At what strain along the line at right angles to a shortest lattice vector under uniaxial stress is the work function of C (single layer) equal to 4.09 eV, within 0.01 eV? We answer with revPBE runs in GPAW 26.7.0. The available settings are limited to -2, -1, 0, +1 and +2 %.

The first run, at 0 %, gives 4.16 eV. This is too high, and one run cannot show which way to go, so a second run is made at -2 %. It gives 4.09 eV. This lies within the tolerance, so the search ends after two runs.